The aim is to find the biaxial strain in the (0001) plane that brings the mean nearest-neighbour distance of MoTeSe (P-3m1) to 2.6198 Å with a tolerance of 0.0007 Å. Calculations are carried out at the rev-vdW-DF2 level in VASP 6.6.1. Runs are available exclusively at 0, +0.5, +1 and +1.5 %, and no intermediate settings were examined.

Starting at 0 %, we obtain 2.6105 Å. The present value is too low. Because stretching a crystal usually moves its atoms apart, the appropriate next setting is +1 %, and this yields 2.6176 Å.

A straight line through the last two runs reaches the target at approximately +1.31 %. The nearest available setting, +1.5 %, gives 2.6213 Å. The target of 2.6198 Å lies between the results for the adjacent settings +1 % and +1.5 %, yet neither falls within the tolerance. The closer of the two is +1.5 %, at 2.6213 Å, and linear interpolation places the target at approximately +1.30 %.